## Looking through films with (001) faces to match a required band gap

The question was which of 14 films with (001) faces would reach a band gap of 3.755 eV, to within 0.200 eV. To answer it, the band gap was calculated for one candidate after another with r2SCAN, using VASP. Earlier calculations had given the mean nearest-neighbour distance for each candidate, as shown in the following table.

```
candidate      crystal structure                    film  mean nearest-neighbour distance (Å)
ScNbO4(001)                 P2/c                  10.1 Å                               1.9214
CaSO4(001)                  Cmcm                   7.0 Å                               1.6121
Al2Ge2O7(001)               C2/c                   9.1 Å                               1.7419
Sn(001)                      fcc                   9.5 Å                               3.2343
YCrO3(001)                  Pnma                  10.4 Å                               2.0115
MgZnO2(001)                    –  8 Å, Zn at the surface                               2.0977
Al5Ni(001)                  P2/m                  13.1 Å                               2.5690
Ta2NbC3(001)                Cmcm                   6.7 Å                               2.1571
BeO(001)                P4_2/mnm                   8.1 Å                               1.5711
Ba2PdO3(001)                Immm                  13.2 Å                               2.2588
SnO2(001)                  Fd-3m                  11.2 Å                               2.0762
CdCl2(001)                  Pnnm                   7.8 Å                               2.5233
Cu5Pt(001)                  P2/m                  18.7 Å                               2.5239
ZnS(001)                P4_2/mnm                  15.2 Å                               2.2766
```

Among films with (001) faces, a larger mean nearest-neighbour distance had mostly come with a smaller band gap in earlier results, so this trend was followed when picking candidates.

For the first candidate, BeO(001), the band gap was 6.170 eV.

This was too high, so a crystal with a larger mean nearest-neighbour distance was chosen next: SnO2(001), whose mean nearest-neighbour distance was 2.0762 Å. It gave 1.596 eV.

A linear estimate based on the last two results gave a mean nearest-neighbour distance of about 1.8378 Å. The closest remaining candidate, ScNbO4(001) at 1.9214 Å, gave 3.474 eV.

The value was too low. The next candidate therefore had a smaller mean nearest-neighbour distance: Al2Ge2O7(001), with 1.7419 Å, which gave 4.146 eV.

In total, four runs were made. Judging from the results and the rule used for the search, the mean nearest-neighbour distance of the wanted crystal was expected to lie between 1.7419 Å and 1.9214 Å. None of the remaining candidates had a mean nearest-neighbour distance in this range, so the search ended there. The closest value had been 3.474 eV, obtained for ScNbO4(001).